Target: an ionisation energy of 5.72 eV, within 0.08 eV, for one of 12 sheets that contain arsenic. Calculations are done one at a time with PBEsol in VASP 6.6.1. Listed here: band gap for every candidate, taken from earlier calculations.

```
candidate	band gap (eV)
Si3As2P	1.4
BiAsTe2Se	0.5
As4Se5S	0.7
Sb2As2Te3S3	0.2
In2SbAsTe3Se3	0.4
SiAs	1.5
Si3AsP2	1.5
BiAsN2F2	2.4
As2Se2S	1.5
As2BrClO2	2.8
AlBAs2	1.4
CdAsO3	1.1
```

Earlier results for sheets that contain arsenic show that those with a larger band gap mostly have a higher ionisation energy. This guides the choice. Run 1 is Sb2As2Te3S3. Result: 4.80 eV. To bring the value up, CdAsO3 is chosen (band gap 1.1 eV, larger). Result: 7.30 eV. The last two results, joined by a straight line, point to a band gap of about 0.5 eV. Taking BiAsTe2Se, at 0.5 eV, gives 5.04 eV. By a straight-line estimate the target lies at a band gap of about 0.7 eV. Next is As4Se5S (0.7 eV), the closest left: 5.27 eV. Nothing found. The rule and the results so far put the wanted band gap between 0.7 eV and 1.1 eV. No candidate left untried lies in that window. Nearest was As4Se5S, at 5.27 eV.